Goal: find the strain along [0001] under uniaxial stress at which the volume per atom of Si3N4 (P6_3/m) reaches 10.53 Å³, within 0.01 Å³. We run PBEsol calculations in GPAW. We can run the calculations only at -1.5, -1, -0.5 and 0 %.

First run at 0 %: 10.56 Å³.

So far the value is too high, and stretching a crystal usually gives it more volume. This points to -0.5 % as the next setting. It gives 10.53 Å³. That lies close enough to 10.53 Å³, and the search ends after two runs.